For Cd4TeSe3 (P3m1), the biaxial strain in the (0001) plane is sought at which the band gap equals 0.76 eV to within 0.01 eV. Each run uses HSE06 in VASP 6.6.1. The geometries were taken from an earlier relaxation with PBE. Calculations are available only at -2.4, -1.2, 0, +1.2 and +2.4 %.

A first calculation at 0 % gives 0.92 eV. The value is above the target. Since a single run gives no direction, a second run follows at -1.2 %, with 0.86 eV. A straight line through the two latest runs meets the target at roughly -3.2 %. The next run is therefore at -2.4 %, the nearest available setting, giving 0.77 eV. This meets the target of 0.76 eV within the tolerance, and no further runs are needed.

Each run described above appears in the table below, in the order in which it was made.

| strain (%) | band gap (eV) |
|---|---|
| 0 | 0.92 |
| -1.2 | 0.86 |
| -2.4 | 0.77 |